### Finding the biaxial strain in the (0001) plane that gives Pb2SeS (R-3m) a chosen density

Here we want to know what biaxial strain in the (0001) plane brings the density of Pb2SeS (R-3m) to 7.59 g/cm³, within a tolerance of 0.01 g/cm³. Each step is a calculation with PBE using VASP. Before you choose, check which settings are available. The calculations exist only for -1.5, -0.75, 0, +0.75 and +1.5 %.

Starting at 0 %, the result is 7.64 g/cm³. So far the value is too high. Since stretching a crystal usually lowers its density, the next setting should lie on the side this points to, so we try +1.5 %. It gives 7.53 g/cm³.

From the last two runs, a linear estimate puts the target at roughly +0.68 %. We take +0.75 %, the nearest available setting, and obtain 7.59 g/cm³. This result is close enough to the target of 7.59 g/cm³, and the search stops here after three runs.

For reference, here are all the runs from this walkthrough, listed in the order they were carried out.

\begin{tabular}{lr}
\hline
strain (\%) & density (g/cm³) \\
\hline
0 & 7.64 \\
1.5 & 7.53 \\
0.75 & 7.59 \\
\hline
\end{tabular}